Which of 13 crystals that contain zinc has a minimum direct gap of 2.772 eV, within 0.100 eV? We calculate the minimum direct gap for one candidate at a time, with PBEsol in FLEUR. The crystal structures were relaxed beforehand with HSE06. The candidates and their known mean atomic masses are listed below.

| candidate | structure | mean atomic mass (u) |
|---|---|---|
| Zn2InCuS4 | I-42m | 54.67 |
| MgZn2P2 | P-3m1 | 43.40 |
| Zn2SeO | P-4m2 | 56.43 |
| ZnO | rock salt | 40.69 |
| ZnCdPbSe3 | P3m1 | 103.65 |
| ZnS | P6_3mc | 48.72 |
| ZnSnP2 | I-42d | 61.51 |
| ZnTe | wurtzite | 96.49 |
| ZnTe | P6_422 | 96.49 |
| HfZn2SiO6 | R3 | 43.33 |
| Sc2ZnO4 | R3m | 31.33 |
| ZnS | zinc blende | 48.72 |
| ZnGa2O4 | spinel | 38.40 |

Earlier results for crystals that contain zinc show that those with a higher mean atomic mass mostly have a smaller minimum direct gap. This guides the choice.

1. The first candidate is ZnTe (P6_422), with a minimum direct gap of 0.319 eV.
2. This is too low, so next is a crystal with a lower mean atomic mass: ZnGa2O4, with 38.40 u. It gives 2.736 eV.

This is the crystal that was looked for, and the search ends.